Sought: the biaxial strain in the (001) plane that gives AlGa2P3 (I-4m2) a volume per atom of 21.927 Å³, within 0.030 Å³. All runs were made with GFN1-xTB in tblite. No settings other than -2.4, -1.6, -0.8 and 0 % were considered in the calculations.

The first run, at 0 %, gives 22.104 Å³. The next run used -0.8 %, which gave 21.925 Å³. This setting was chosen on the side indicated by physics, since stretching a crystal usually gives it more volume and the preceding value was too high. This value lies within the tolerance, so the search was concluded after two runs. By interpolation between the runs, a value of exactly 21.927 Å³ corresponds to about -0.791 %.